This entry searches for the biaxial strain in the (001) plane at which Rb2PtS2 (Immm) has an in-plane stress of 1.4 GPa, within 0.3 GPa. All runs use PBE in CP2K 2026.2. Runs are available only at -3, -1.5, +1.5 and +3 %.

First run: -1.5 %, giving -1.5 GPa.

Current value: too low. It is known that more stretching needs more tensile stress. That points to +1.5 %, which gives 1.4 GPa.

That is close enough to 1.4 GPa. Search done after two runs.